We ask at which pressure the density of Nb (bcc) reaches 9.3 g/cm³, within 0.1 g/cm³, and answer with PBEsol calculations in ABINIT. Runs are available at 0, 3, 6 and 12 GPa and at no other setting.

We start at 0 GPa and obtain 8.8 g/cm³. The value so far is too low. Since pressure raises the density, the search moves to 3 GPa, which gives 8.9 g/cm³. The last two runs define a straight line that hits the target at about 15.0 GPa. We calculate at the nearest available setting, 12 GPa, which gives 9.3 g/cm³. The value is close enough to the target, so the search concludes after three runs.